**The biaxial strain in the (001) plane required for a target volume per atom in C (diamond)**

To locate the biaxial strain in the (001) plane that brings the volume per atom of C (diamond) to 5.722 Å³ (tolerance 0.020 Å³), we carried out a series of PBEsol calculations with VASP 6.6.1. Calculations are available only at the following settings: -2, -1, 0, +1 and +2 %.

At -2 %, the calculation gives 5.431 Å³. It is known that stretching a crystal usually gives it more volume. As the value so far was too low, the search moved to 0 %, where the result was 5.624 Å³. A linear estimate from the last two results places the target near +1.0 %. At the closest available setting, +1 %, we obtain 5.722 Å³. This agrees with the target of 5.722 Å³ within the tolerance, and the search ends after three runs.